The target was a mean nearest-neighbour distance of 2.611 Å, within 0.050 Å. The candidates were 15 crystals of space group Cm. I calculated one at a time, with PBE in CP2K 2026.2. Each candidate's mean atomic mass was already available:

| candidate | mean atomic mass (u) |
|---|---|
| InGe2SbTe5 | 113.32 |
| Ga3InP4 | 55.99 |
| Nb2B2SO7 | 29.29 |
| Zn2Hg3Se2S3 | 98.67 |
| AlInB10As12 | 47.87 |
| Al3BiO6 | 38.59 |
| Si4SnC3 | 33.39 |
| Cd4Se3S | 89.83 |
| Zn6CdHgSe8 | 83.57 |
| TaNbP2 | 83.95 |
| Ga5AsP3N | 53.05 |
| HfSi4Ge5 | 65.40 |
| SiSnC8 | 24.29 |
| GaIn5As6 | 91.11 |
| Cd4Te3Se | 113.93 |

Among crystals of space group Cm, a higher mean atomic mass mostly goes with a larger mean nearest-neighbour distance. That guides the choice here.

The first candidate was AlInB10As12. Its mean nearest-neighbour distance came out at 2.122 Å.

The value was too low, so the next candidate needed a higher mean atomic mass. TaNbP2 has 83.95 u. Its result was 2.541 Å.

The last two results, on a straight line, call for a mean atomic mass near 89.98 u. Among the remaining crystals, Cd4Se3S is closest with 89.83 u. Its result was 2.637 Å.

That matches 2.611 Å within the tolerance. This is the one. It took three runs.